**Finding the strain along [11-20] under uniaxial stress at which AlCuAg2 (P3m1) reaches a given transverse strain**

The transverse strain of AlCuAg2 (P3m1) depends on the strain along [11-20] under uniaxial stress. We seek the setting that gives -0.28 %, within 0.05 %, using calculations with PBEsol in VASP 6.6.1. The admissible settings for a run are -1.6, -0.8, +0.8 and +1.6 %. No other values can be treated.

A first calculation at -1.6 % gives a value of 0.50 %. Because a crystal that is stretched in one direction usually shrinks across it, a result that is too high tells us on which side of the current setting to look. The next run uses +0.8 % and yields -0.26 %. The result is within the tolerance, so the target of -0.28 % is met and no further runs are needed.